Suppose we want the minimum direct gap of GeSe (Pnma) to be 1.588 eV, within 0.020 eV. At which biaxial strain in the (100) plane does this happen? We find out through calculations with GLLB-SC, run in GPAW 26.7.0. The structures used here were not relaxed with the same method but had been relaxed beforehand with rVV10. Only -2, -1, 0, +1 and +2 % are available as settings for the runs, and any answer must be chosen from among them.

A first run at -2 % gives us 1.419 eV. Since the first run sat at the edge of the available settings and its value was too low, all remaining candidates lie on one side. Of these, 0 % comes next, and it gives 1.705 eV. The last two runs define a straight line that crosses the target at around -0.8 %. At -1 %, the closest setting to that, the result is 1.576 eV. That result is close enough to the target, 1.588 eV, and the search ends after three runs.